Calculations with r2SCAN, run in the unnamed code, can tell us at which biaxial strain in the (001) plane the density of LiInO (P4/mmm) comes to 5.59 g/cm³, within a tolerance of 0.01 g/cm³. Only the following settings can be computed: 0, +0.5, +1 and +1.5 %.

We begin at 0 %, which gives 5.74 g/cm³. The value so far is too high. Since stretching a crystal usually lowers its density, the next setting to try is +1 %, on the side this points to. It gives 5.64 g/cm³. Following a straight line through the latest two runs leads to roughly +1.50 %. At +1.5 %, the closest setting, the value is 5.59 g/cm³. The target of 5.59 g/cm³ has now been reached closely enough, and the search finishes after three runs.